I search for the biaxial strain in the (001) plane at which the volume per atom of VAlFe2 (Heusler) comes to 11.188 Å³, accepting a deviation of 0.020 Å³. Each run is an r2SCAN calculation in VASP. For the calculations, I am limited to -1, -0.5, 0, +0.5 and +1 %.

My first calculation is at 0 %, and the result is 11.319 Å³. With the value too high, I use the fact that stretching a crystal usually gives it more volume and pick -0.5 % next. This gives 11.238 Å³.

From the last two points, a straight line gives roughly -0.81 %. The closest setting I can use is -1 %, and it gives 11.158 Å³. Since -1 % and -0.5 % are adjacent settings whose results straddle the target of 11.188 Å³, and both fall outside the tolerance, no setting succeeds. I report -1 % as the closest, with 11.158 Å³, and an interpolated estimate of about -0.81 %.